To find which of 13 crystals that contain beryllium reaches a volume per atom of 15.2 Å³ within 0.6 Å³, we ran PET-OMat-S calculations in UPET, one candidate at a time.

Each candidate's mean atomic mass was available before the search:

| candidate | structure | mean atomic mass (u) |
|---|---|---|
| BeSe | NiAs type | 44.0 |
| BeAl2SiN4 | I-42m | 18.4 |
| TiBeCdPb2 | P4/nmm | 116.7 |
| Be12Co | I4/mmm | 12.9 |
| LiZnBe2Al2 | Pm | 24.1 |
| BeCuP | P4/nmm | 34.5 |
| Be2CdHgSe4 | P3m1 | 80.9 |
| La2YScBe4O10 | P1 | 33.8 |
| BeAlCo2 | Heusler | 38.5 |
| Zn2BeSe2S | P3m1 | 55.0 |
| BeAl2C2 | P-3m1 | 17.4 |
| MgBe4CdTe6 | P3 | 78.2 |
| Be2SiGeAs4 | I-4 | 52.3 |

Earlier results had shown that, for crystals that contain beryllium, the mean atomic mass and volume per atom mostly rise together, a higher mean atomic mass going with a larger volume per atom. This informed the choice.

We started with LiZnBe2Al2, which gave 14.3 Å³. This was too low, so a crystal with a higher mean atomic mass came next: La2YScBe4O10, whose mean atomic mass is 33.8 u. It gave 11.2 Å³. La2YScBe4O10 did not follow the rule of thumb: its result lay further from the target. The mean atomic mass was not all that mattered, so we kept going. Since the result was too low, we chose Be2SiGeAs4, with a higher mean atomic mass (52.3 u). Its result was 19.8 Å³. A linear estimate gave about 42.4 u for the mean atomic mass. The closest candidate left was BeSe, with 44.0 u, and it came out at 14.9 Å³. This crystal met 15.2 Å³, which ended the search after four runs.